The task is to find a crystal with a density of states near the Fermi level of 0.507 states/eV per atom, within 0.030 states/eV per atom, among 13 crystals of space group P-6m2 that contain phosphorus. Each candidate is calculated separately with PBE in FLEUR. The structures used here come from an earlier relaxation with PBEsol.

For each candidate, the mean atomic mass is known in advance, as listed below.

```
candidate,mean atomic mass (u)
Nb4P2O,64
V2PSe,53
Ni2PBr,57
Cu3AsP,59
TaNbP2,84
Mo2AsP,74
Ta2AsP,117
Nb2AsP,73
MnMo3P4,58
Y2InP3,64
TaNb2P3,77
V4P2O,40
Y2TlP3,79
```

Among crystals of space group P-6m2 that contain phosphorus, a higher mean atomic mass has in earlier results mostly gone together with a lower density of states near the Fermi level. The search draws on this tendency. For Mo2AsP, the first candidate, the calculation yields 0.425 states/eV per atom. The next candidate, Nb2AsP, has a lower mean atomic mass of 73 u, since the last result was too low. It gives 0.223 states/eV per atom. With Nb2AsP, the search moves away from the target. The mean atomic mass clearly does not account for everything. We proceed nonetheless. Since the value is too low, the next candidate should have a lower mean atomic mass. For MnMo3P4 (58 u), the result is 0.489 states/eV per atom. With this result the target is met within the tolerance. This crystal is the answer, and the search took three runs.